This section looks for the biaxial strain in the (110) plane that brings the density of Zn2SeS (P-4m2) to 4.638 g/cm³ within 0.005 g/cm³. Each run is a Stillinger-Weber calculation in LAMMPS 22 Jul 2025. The settings we are able to run are 0, +0.8, +1.6 and +2.4 %, and no others.

We start at 0 % and get 4.673 g/cm³. It helps to remember that stretching a crystal usually lowers its density. Our value is too high, so +1.6 % is the next setting on the right side, and it gives 4.607 g/cm³. The linear estimate from the last two runs is about +0.85 %. At +0.8 %, the nearest available setting, we get 4.640 g/cm³. The result lies within the tolerance, which completes the search.